WMoSe3S (Pmn2_1): determination of the biaxial strain in the (010) plane that yields a specified in-plane stress

Calculations with PET-MAD-S 1.6+D3(BJ) in UPET were used to establish at which biaxial strain in the (010) plane the in-plane stress of WMoSe3S (Pmn2_1) comes to 0.95 GPa, with a tolerance of 0.20 GPa. The runs are restricted to the settings -1, -0.5, +0.5 and +1 %.

The first setting tested was +1 %, giving 1.97 GPa. It is known that more stretching needs more tensile stress. Because the current value is too high, −0.5 % was chosen next, and it yielded −1.26 GPa. A linear estimate from the last two results places the target near +0.53 %. The closest available setting is +0.5 %, which gave 0.94 GPa. The target is thus reached at +0.5 %, with 0.94 GPa, after three runs.